InGaZnO4 (R3m): the biaxial strain in the plane normal to [001] for a given volume per atom

This search looks for the biaxial strain in the plane normal to [001] that gives InGaZnO4 (R3m) a volume per atom of 12.13 Å³ ± 0.03 Å³. The runs are made with PBE in the unnamed plane-wave code. The available settings are limited to -3.73, -1.21, -0.54, 0 and +4.09 %.

At -3.73 %, the first calculation gives 11.62 Å³.

So far the value is too low. It is known that stretching a crystal usually gives it more volume. This points to -0.54 % as the next setting. The result is 12.06 Å³.

A straight line through the last two runs reaches the target near -0.03 %. The nearest available setting is 0 %, which gives 12.13 Å³.

This lies within the tolerance. The search ends after three runs.

The runs, in the order in which they were made, are as follows.

| strain (%) | volume per atom (Å³) |
|---|---|
| -3.73 | 11.62 |
| -0.54 | 12.06 |
| 0 | 12.13 |